### Adjusting the pressure to obtain a given lattice parameter a in ZrCo6Si3Ge3 (P-6m2)

The aim here is to find the pressure that gives ZrCo6Si3Ge3 (P-6m2) a lattice parameter a of 4.899 Å within 0.003 Å. All calculations were done with PET-OMAD-S in UPET. Only 0, 1.5, 3 and 6 GPa can be used as settings.

Starting at 0 GPa, I obtain 4.915 Å. The value so far is too high. Since pressure usually shortens the lattice parameters, I moved to 3 GPa, which gave 4.886 Å.

A linear estimate from the last two points gives about 1.7 GPa, so I chose the nearest available setting, 1.5 GPa. This yields 4.900 Å. That is close enough to the target of 4.899 Å, and no further runs were needed.